Target: a volume per atom of 24.737 Å³ for PbS2 (I4/mcm), within 0.020 Å³, set by biaxial strain in the (100) plane. Runs use PBE in CP2K 2026.2. The choice of setting is restricted to -1, -0.5, 0, +0.5 and +1 %.

A first run at 0 % yields 24.560 Å³. Because stretching a crystal usually gives it more volume, a value that is too low calls for a move to +0.5 %. That setting gives 24.654 Å³.

A linear estimate from the last two runs puts the target near +0.94 %. The closest setting available is +1 %, which gives 24.748 Å³. The target 24.737 Å³ is met within the tolerance, which ends the search after three runs.